The question is at which biaxial strain in the (001) plane the density of Al4SbAs2P (Pm) reaches 3.64 g/cm³, within 0.01 g/cm³. Calculations with PBEsol in VASP 6.6.1 provide the answer. Only the settings -3, -2, -1 and 0 % can be examined, as the runs are restricted to these values.

The search begins at -2 %, where the value is 3.69 g/cm³. It is known that stretching a crystal usually lowers its density. As the result so far was too high, the search continued with 0 %, yielding 3.59 g/cm³. The straight line connecting the two latest results crosses the target at about -1.0 %, and the nearest available choice, -1 %, gives 3.64 g/cm³. This lies within the tolerance, and the search ended there.